Adjusting biaxial strain in the (0001) plane to reach a target volume per atom in Ta3WMo3 (R3m)

Calculations at the EAM level in LAMMPS 22 Jul 2025 are used here to find at which biaxial strain in the (0001) plane the volume per atom of Ta3WMo3 (R3m) equals 16.215 Å³, within 0.020 Å³. At present, the calculations can be carried out at -2.25, -1.5, -0.75 and 0 % only.

The search begins at 0 %, which gives 16.609 Å³.
The value so far is too high. Because stretching a crystal usually gives it more volume, the next run uses −1.5 %, which gives 16.339 Å³.
From the last two runs, a straight line puts the target at about −2.19 %. Closest to that is −2.25 %, with a result of 16.213 Å³.
Here the result falls within the tolerance around the target 16.215 Å³, and the search ends.